Selection of a crystal with a specified volume per atom from crystals of space group I4/mmm

The search concerned 11 crystals of space group I4/mmm. A volume per atom of 17.54 Å³, with a tolerance of 0.80 Å³, was to be found, and the candidates were calculated one at a time at the PBE level with Quantum ESPRESSO. The mean atomic mass, already known for each candidate, is listed in the following table.

| candidate | mean atomic mass (u) |
|---|---|
| TiAl3 | 32.20 |
| Al4Sn | 45.33 |
| Nb2VCN2 | 46.13 |
| Nb2CN | 52.96 |
| Ti2NbN3 | 38.44 |
| Ba4Sb2O | 115.55 |
| Zr2HfTi2N5 | 52.67 |
| CaMn2Pb2 | 112.87 |
| MnAl4Pt | 59.66 |
| PtGe2 | 113.45 |
| Si2Bi2O | 98.03 |

Since, for crystals of space group I4/mmm, a higher mean atomic mass has mostly been accompanied by a larger volume per atom in earlier results, candidates are chosen with this in view.

1. A first calculation for Nb2VCN2 gave 10.48 Å³.
2. Since the last result was too low, a candidate with a higher mean atomic mass was taken. For MnAl4Pt (59.66 u), 16.77 Å³ was obtained.

This crystal is therefore the one that was sought, and the search is ended.